Which of 8 films with (0001) faces has an ionisation energy of 4.79 eV, within 0.10 eV? Candidates are calculated one after another with HSEsol in VASP. Relaxed structures served as input, obtained beforehand with r2SCAN.

The table lists the band gap for each candidate, known from earlier calculations.

```
candidate,crystal structure,film,band gap (eV)
Y2O3(0001),P-3m1,17.4 Å,5.6
GeO2(0001),P3_221,5.7 Å,3.8
C(0001),P6_3/mmc,"4.1 Å, H-capped",3.9
Ge(0001),P6_3/mmc,"13.4 Å, H-capped",0.9
Na3Bi(0001),P6_3/mmc,14.4 Å,0.5
ScInO3(0001),R-3,19.1 Å,4.5
Sn3N4(0001),P6_3/m,8.6 Å,1.0
Te(0001),P3_121,6.0 Å,0.5
```

Among films with (0001) faces, a larger band gap has mostly gone with a higher ionisation energy in earlier results, and the search uses this to choose.

Y2O3(0001) comes first. Its ionisation energy is 7.42 eV. Since the result exceeds the target, C(0001) follows, its band gap being smaller at 3.9 eV. The result is 4.73 eV. With this result, the crystal sought has been found, and the search stops after two runs.